Here the pressure is varied until the lattice parameter a of NaZn2 (P6/mmm) lies within 0.0100 Å of 4.6032 Å. Every run uses PBEsol and the program VASP 6.6.1. The settings at which a run can be made are 0, 4, 8 and 16 GPa, and none besides.

A first calculation at 4 GPa yields 4.5291 Å. It is known that pressure usually shortens the lattice parameters. With the present result too low, that points us towards 0 GPa, and the calculation there gives 4.6064 Å.

We are within the tolerance, so the search is complete. If we interpolate between the calculated points, exactly 4.6032 Å corresponds to about 0.17 GPa.